Among 9 point defects in crystals that contain nitrogen, we look for one with a change in volume per atom of 1.13 % within 0.10 %. The change in volume per atom is calculated for one candidate at a time with PET-MAD-S 1.6 in UPET. Previous calculations give the distance to the site's neighbours of all candidates. They are shown in the following table.

| candidate | crystal structure | defect | mean distance to neighbours (Å) |
|---|---|---|---|
| Ti6CN5 | P2/m | 20% P | 2.3463 |
| NbW2C2N | P3m1 | O-doped, cell of 24 atoms | 2.2496 |
| ZrHf3N4 | Pm-3m | Sn-doped, cell of 32 atoms | 2.2190 |
| Nb5MoN6 | P-6m2 | 5% Bi | 2.3918 |
| Hf8N5 | P-4m2 | C-doped, cell of 26 atoms | 2.2444 |
| ZrTiN2 | C2/m | 12.5% Nb | 2.2379 |
| TiMoN | I4_1md | 10% Bi | 2.4908 |
| TiMoN2 | P-3m1 | B-doped, cell of 36 atoms | 2.1902 |
| ZrHfTi2N4 | I4/mmm | Pb-doped, cell of 32 atoms | 2.3499 |

The choice of candidates is guided by earlier results for point defects in crystals that contain nitrogen. In these, the change in volume per atom is mostly larger when the distance to the site's neighbours is larger. Candidate 1 is TiMoN with 10% Bi. Its change in volume per atom is 3.35 %. This result is too high, so the next candidate should have a smaller distance to the site's neighbours. It is Nb5MoN6 with 5% Bi, with a distance to the site's neighbours of 2.3918 Å, and gives 2.01 %. A straight line through the last two results puts the target at a distance to the site's neighbours of about 2.3268 Å. Of the remaining candidates, Ti6CN5 with 20% P comes nearest, with 2.3463 Å. It gives 8.90 %. The result for Ti6CN5 with 20% P moved away from the target, against the rule of thumb. The distance to the site's neighbours is therefore not all that counts. Since the value is too high, B-doped TiMoN2 is taken next for its smaller distance to the site's neighbours of 2.1902 Å. The result is 1.09 %. This value is within the tolerance. The search ends with this crystal, after four runs.